The question here is at which biaxial strain in the (0001) plane the effective hole mass of HfSiC2 (P6_3mc) reaches 0.34 mₑ, within 0.01 mₑ. We answer it with optB88-vdW calculations in CP2K 2026.2. Before these calculations, the structures were relaxed with a different method, PBEsol. Keep in mind that calculations can be run only at -1.6, -0.8, 0, +0.8 and +1.6 %, so the answer has to be one of these settings.

A first run at -1.6 % yields 0.29 mₑ. Since the first run, at the very edge of the range, fell short of the target, the search could only move one way. The run at -0.8 % followed and returned 0.34 mₑ. The result lies within the tolerance, which completes the search after two runs.